We look for a longitudinal speed of sound of 5.471 km/s, within 0.200 km/s, among 10 crystals of space group P4/mmm. Each candidate gets its own MACE-MPA-0 calculation in MACE. The table lists the mean atomic mass of each candidate, which is already known:

```
candidate	mean atomic mass (u)
LaPbBi2	191
CaMgHf2P4	68
Ta2RuW	162
ZrNbN2	53
BaTa2PbO6	80
LaYTi2O6	42
Na6BiAs	53
MnAl5Co2Ni2	43
GaAu5P	155
NbGaCo2	70
```

Among crystals of space group P4/mmm, those with a higher mean atomic mass mostly have a lower longitudinal speed of sound. We use this trend to choose the next candidate. First comes ZrNbN2. The calculated longitudinal speed of sound is 7.430 km/s. Since the result is too high, the next choice is BaTa2PbO6, with a higher mean atomic mass of 80 u. The calculation gives 5.219 km/s. The last two results, joined by a straight line, suggest a mean atomic mass of about 77 u. Next is NbGaCo2, whose mean atomic mass of 70 u comes nearest. It gives 5.572 km/s. The result matches the target within the tolerance. The search ends with this crystal after three runs.